## The formation energy of crystals that contain indium: a screening study

Here the question is which of 15 crystals that contain indium reaches a formation energy of -2.2864 eV/atom, give or take 0.0800 eV/atom. The formation energy is computed for one candidate at a time, with r2SCAN in VASP.

From earlier calculations we already know the mean nearest-neighbour distance of every candidate, as the following table shows.

| candidate | mean nearest-neighbour distance (Å) |
|---|---|
| InS (wurtzite) | 2.64 |
| Y3Sc2InN6 (P2/m) | 2.33 |
| In4Sb3As (Cmmm) | 3.09 |
| InPd2Bi (Pmn2_1) | 2.78 |
| Ga4InSb5 (Cm) | 2.67 |
| In3Ag3PbSb (Pm) | 2.83 |
| GaIn4Sb4As (R-3m) | 2.92 |
| Y3InN4 (C2/c) | 2.40 |
| Sc2In2P3F3 (C2) | 2.26 |
| Ga5InSb5As (Cm) | 2.61 |
| Mg2InAgSe4 (I-42m) | 2.59 |
| In2BSb3 (Imm2) | 2.49 |
| MgGaInO4 (R3m) | 1.99 |
| GaIn3Sb2As2 (Pmm2) | 2.65 |
| Sc2Al3InN6 (Amm2) | 2.05 |

For crystals that contain indium, earlier results suggest that the formation energy is mostly higher where the mean nearest-neighbour distance is larger. We use this as a guide.

The first candidate is GaIn3Sb2As2, and its formation energy comes out as -0.2806 eV/atom.

This is too high, so we move to a crystal with a smaller mean nearest-neighbour distance: MgGaInO4, with 1.99 Å. It gives -2.2894 eV/atom.

That is within the tolerance, so the search ends with this crystal.